# The minimum direct gap across crystals that contain indium and how to locate a target value

Which of these 9 crystals that contain indium has a minimum direct gap of 1.141 eV, within 0.050 eV? We calculate the minimum direct gap with SCAN in GPAW, one candidate at a time.

We do know one thing in advance: the mean atomic mass of each candidate, listed below.

```
candidate,mean atomic mass (u)
Al3InP4 (P-43m),40.0
InP (zinc blende),72.9
In2Te5 (I4/m),123.9
InF (rock salt),66.9
InP (wurtzite),72.9
Ga3InP4 (P-43m),56.0
In2AsP (P3m1),83.9
Ga3InAs4 (P-43m),78.0
ScInN2 (P3m1),46.9
```

The search is guided by a trend seen in earlier results for crystals that contain indium, where a higher mean atomic mass mostly goes with a smaller minimum direct gap.

We start with Al3InP4. Its minimum direct gap is 2.055 eV. Since we are above the target, we move to a higher mean atomic mass. The candidate is Ga3InAs4 (78.0 u), and it gives 0.407 eV. A linear estimate from the last two results points to a mean atomic mass near 61.1 u. The closest remaining candidate is Ga3InP4 (56.0 u), which gives 1.570 eV. Fitting a straight line through the last two points, we aim for a mean atomic mass of about 64.1 u. That leads us to InF (66.9 u), which gives 1.136 eV. So this crystal fits the target within the tolerance, and we stop here.